We search 11 crystals of space group P-4m2 for a band gap of 0.505 eV, allowing a tolerance of 0.070 eV. Each candidate is treated individually with Quantum ESPRESSO 7.5 at the PBE+D3(BJ) level. The geometries used here were obtained from an earlier relaxation with PBE. The table below lists the previously known mean atomic mass of each candidate.

```
candidate	mean atomic mass (u)
Na4Tl3Au	113
GaAlSb2	85
HgCdTe2	142
GaAlP2	40
AlGaBi2	129
Hg2PbP2	134
GaAlAs2	62
AlInAs2	73
AlGa2InSb4	96
CdHgS2	94
GaAlN2	31
```

As earlier results for crystals of space group P-4m2 show, candidates whose mean atomic mass is higher usually have a band gap that is smaller. The search is steered by this trend.

1. The initial candidate, AlGa2InSb4, returns a band gap of 0.000 eV.
2. The value lies below the target. The next candidate, AlInAs2, has a lower mean atomic mass of 73 u and gives 0.482 eV.

Its result meets the target of 0.505 eV, so this is the crystal that was looked for.